Finding the biaxial strain in the (001) plane that gives MgZnO2 (P4/mmm) its wanted minimum direct gap

For MgZnO2 (P4/mmm), we search for the biaxial strain in the (001) plane that brings the minimum direct gap to 2.87 eV, within 0.03 eV. Each run uses LDA+U in Quantum ESPRESSO 7.5. Only the settings -3, -1.5, 0, +1.5 and +3 % are available for a run, and the search stays within them.

The search begins at -1.5 %, which gives 3.32 eV. This is too high, and a single run does not show which way to go. A second run at 0 % gives 3.19 eV. A straight line through the last two runs reaches the target at about +3.7 %. The nearest available setting is +3 %, and it gives 2.85 eV. That is close enough to the target of 2.87 eV, and the search ends here.